To find the strain along [010] under uniaxial stress at which Hf3Nb4C3N4 (Cm) has a volume per atom of 11.226 Å³ (within 0.006 Å³), I ran PBEsol calculations in SIESTA. We can run the calculations at -1, -0.5, 0, +0.5 and +1 % and at no other setting.

At +0.5 %, the first calculation gives 11.256 Å³.

So far the value is too high. The next setting follows from the fact that stretching a crystal usually gives it more volume, which points to 0 %. Its result is 11.229 Å³. That meets the target within the tolerance, and the search ends there.